Finding the pressure that gives TiPdSi2 (P2_1/m) a target lattice parameter c

Runs with PBEsol in VASP are used to find the pressure at which the lattice parameter c of TiPdSi2 (P2_1/m) equals 6.8689 Å within 0.0100 Å. Calculations are available only at the following settings: 0, 3, 6 and 9 GPa.

At 3 GPa, the result is 6.7856 Å. So far the result is too low. It is known that pressure usually shortens the lattice parameters. The search therefore continues with 0 GPa and obtains 6.8690 Å. That falls within the tolerance, which ends the search. It took two runs in total.